Search for a target transverse speed of sound among crystals of space group P2_1/m

The search covers 10 crystals of space group P2_1/m, with the goal of a transverse speed of sound of 2.22 km/s to within 0.08 km/s. Candidates are calculated one by one with PET-OMat-S as implemented in UPET 0.3.1. Values of the volume per atom for the candidates are known from earlier calculations and are collected below.

\begin{tabular}{lr}
\hline
candidate & volume per atom (Å³) \\
\hline
Hf2VN3 & 10.9 \\
CoNiB2 & 7.9 \\
LuScBiP & 23.9 \\
Si2PbN4 & 13.2 \\
CoPtB2 & 9.4 \\
Nb2CrMoN2 & 12.0 \\
Ag3PbP7 & 22.0 \\
CoPdB2 & 9.2 \\
Ti4CoNiCu2 & 13.9 \\
ZrHfNiP & 16.5 \\
\hline
\end{tabular}

The choice is guided by earlier results for crystals of space group P2_1/m, in which a larger volume per atom was mostly accompanied by a lower transverse speed of sound.

The first candidate is CoPdB2, whose transverse speed of sound comes out as 3.01 km/s.

The result lies above the target, so the search turns to Ti4CoNiCu2, whose volume per atom of 13.9 Å³ is larger. Its calculated value is 2.98 km/s.

This is too high, so the next candidate should have a larger volume per atom: ZrHfNiP, with 16.5 Å³. It gives 3.11 km/s.

The calculation for ZrHfNiP does not follow the expected trend and takes the result further from the target. This indicates that more than the volume per atom is involved, and the search carries on. Because the last result is too high, the search moves to a crystal with a larger volume per atom, namely Ag3PbP7 (22.0 Å³). The result is 2.16 km/s.

This crystal meets the target of 2.22 km/s within the tolerance, and the search ends after four runs.